The aim is to find which of 10 crystals that contain oxygen has a bulk modulus of 167 GPa, within 3 GPa. The bulk modulus is calculated for one candidate at a time with LDA in SIESTA 5.4.2. The table below lists the volume per atom of each candidate, taken from earlier calculations.

```
candidate	structure	volume per atom (Å³)
YAgO2	R-3m	15.788
LiNbO3	P4/mbm	11.012
Mg3ZnO4	P4/mmm	9.205
Cd2SO	P4/mmm	15.780
MgBeO2	P3m1	9.219
WO2	rutile	10.746
MgZnO2	P3m1	11.510
BaSrW2O8	I-4	14.864
TiSnPb2O6	Fm-3m	12.557
Mg3CuO4	Pm-3m	9.039
```

For crystals that contain oxygen, earlier results indicate that the bulk modulus is mostly lower when the volume per atom is larger. This rule guided the next choice.

The search begins with Cd2SO, which gives 116 GPa. The result is too low, so a crystal with a smaller volume per atom is chosen next: BaSrW2O8, with 14.864 Å³. It gives 78 GPa. This result for BaSrW2O8 does not follow the rule of thumb, as it is further from the target. Other factors besides volume per atom must matter. Because the result is too low, MgZnO2 is calculated next, as its volume per atom of 11.510 Å³ is smaller. It gives 141 GPa. From the last two results, a linear estimate gives roughly 10.126 Å³ for the volume per atom. The candidate left that comes nearest is WO2 (10.746 Å³). It gives 336 GPa. A straight line through the last two results puts the target at a volume per atom of about 11.408 Å³. Of the candidates left, LiNbO3 comes nearest, with 11.012 Å³, and it gives 166 GPa. This is the crystal being searched for, and the search ends after five runs.